# Finding the biaxial strain in the (001) plane at which Ti4B3C (Pm) reaches a target volume per atom

At what biaxial strain in the (001) plane is the volume per atom of Ti4B3C (Pm) equal to 10.51 Å³, within 0.02 Å³? We answer with PBE runs in VASP 6.6.1. The available settings are limited to 0, +0.8, +1.6 and +2.4 %.

At 0 %, the first run gives 10.27 Å³. Because stretching a crystal usually gives it more volume, a result that is too low calls for +0.8 % next. It gives 10.39 Å³. A straight line through the last two runs reaches the target at about +1.60 %. The nearest available setting is +1.6 %, which gives 10.52 Å³. The result meets the target 10.51 Å³ within the tolerance, so no further run is needed.